Finding the share of Ge replaced by Sn that gives SiGe3O8 (C2/m) the lattice parameter b we want

Here is how I looked for the share of Ge replaced by Sn that brings the lattice parameter b of SiGe3O8 (C2/m) to 6.11 Å, within 0.03 Å. All runs used PBEsol in VASP 6.6.1. Runs are possible at 0, 33.3, 66.7 and 100 % and at no setting in between.

At 66.7 %, the first result was 6.03 Å.

It came out too low. To find out which way to go, I ran 33.3 % as well and got 5.86 Å.

The step moved away from the target, so the next run was at 100 %, on the other side, giving 6.18 Å.

Neither of the adjacent settings 66.7 % and 100 % gets within the tolerance, although 6.11 Å lies between what they give. The best of them is 100 %, with 6.18 Å. By linear interpolation the target would be reached at about 84 %, which is not one of the available settings.